The pressure giving BeSe (zinc blende) a mean nearest-neighbour distance of 2.15 Å (within 0.01 Å) is sought. Each run uses LDA in VASP. Runs are available only at 0, 4, 8 and 12 GPa.

Run 1, at 12 GPa: 2.12 Å. 4 GPa was chosen next because pressure usually brings the atoms closer together and the value so far is too low. It gives 2.17 Å. Estimate by straight line: 7.2 GPa. Next run at 8 GPa: 2.15 Å. The result is close enough to 2.15 Å. Search ends.